We sought the biaxial strain in the plane normal to [111] at which the pressure of HgS (zinc blende) reached -1.7 GPa to within 0.1 GPa, using LDA calculations in the unnamed plane-wave code. Runs were possible only at -2.5, -2.08, -1.67, -1.25, -0.83, -0.42, +0.42, +1.25, +1.67, +2.08 and +2.5 %.

The first run, at -2.08 %, gave 1.3 GPa.

The result so far was too high. It is known that stretching a crystal lowers the pressure in it, so -0.83 % was chosen next and gave 0.5 GPa.

Following a straight line through the previous two runs to about +2.61 %, we ran at the nearest setting, +2.5 %, and obtained -1.7 GPa.

This was within the tolerance, and the search ended after three runs.